### Electron affinity of single layers that contain iodine: search for a target value

This section searches 10 single layers that contain iodine for an electron affinity of 4.042 eV, within 0.070 eV. Calculations are done individually with GPAW, using r2SCAN+D3(BJ). Values of band gap for each candidate, from earlier calculations, are listed below.

```
candidate  band gap (eV)
BiIO               1.940
ZrIN               1.788
YSbI6              3.003
ZnI2               3.340
Mg4I5Br3           4.423
SnPbI6             1.099
SbAsI6             2.291
MgZnI4             2.543
CdI2               2.927
HgI2               2.301
```

The selection uses a trend from earlier results for single layers that contain iodine: where the band gap is larger, the electron affinity is mostly smaller.

1. First run: SnPbI6, with an electron affinity of 5.343 eV.
2. Too high. Moving to a larger band gap, the next run is MgZnI4 (band gap 2.543 eV), with a result of 4.024 eV.

The crystal therefore matches the target, and no further candidates are needed.